**Finding a crystal with a given mean nearest-neighbour distance among crystals of space group Pm**

Which of 9 crystals of space group Pm has a mean nearest-neighbour distance of 2.316 Å, within 0.030 Å? We answer this one candidate at a time. Each calculation uses r2SCAN in VASP.

The table below lists the known mean atomic mass of each candidate.

| candidate | mean atomic mass (u) |
|---|---|
| Ta2W2Si5Ge3 | 90.7 |
| Co2NiPtGe4 | 82.8 |
| HfTi2Pb3O9 | 69.3 |
| Si4Ge3Sn | 56.1 |
| In3Ag3SnSb | 113.6 |
| La2In2N3F3 | 60.6 |
| CoNiPt2Si4 | 77.5 |
| TiV3O8 | 27.4 |
| Zr4GeSb7 | 107.5 |

Among crystals of space group Pm, a higher mean atomic mass mostly goes with a larger mean nearest-neighbour distance. Earlier results show this. We use it to pick the next candidate.

1. The first candidate is HfTi2Pb3O9. Its mean nearest-neighbour distance comes out as 2.028 Å.
2. The value is too low. We choose Ta2W2Si5Ge3, whose mean atomic mass is higher, at 90.7 u. It returns 2.661 Å.
3. Draw a straight line through the last two points. It meets the target near a mean atomic mass of 79.0 u. CoNiPt2Si4 is closest, at 77.5 u, and yields 2.306 Å.

That is the crystal we wanted. The search took three runs.